We want the biaxial strain in the (001) plane at which NiCu2SnS4 (I-4) has a maximum atomic spin moment of 0.24 μB, give or take 0.02 μB. I used PBEsol in VASP 6.6.1 to find it. At the moment the only settings I can compute are -2.25, -1.5, -0.75 and 0 %.

I started at 0 %. That gives 0.32 μB. Since the first run already used a setting at the end of the range, there was nowhere to go but back. Its value had been too high. I moved to -1.5 %. That run gives 0.15 μB. A linear estimate through the last two runs points to about -0.71 %. -0.75 % is the nearest setting available, and it gives 0.25 μB. That is close enough to the target of 0.24 μB, and I stopped there.

Here are all the runs, in the order I made them.

| strain (%) | max. spin moment of an atom (μB) |
|---|---|
| 0 | 0.32 |
| -1.5 | 0.15 |
| -0.75 | 0.25 |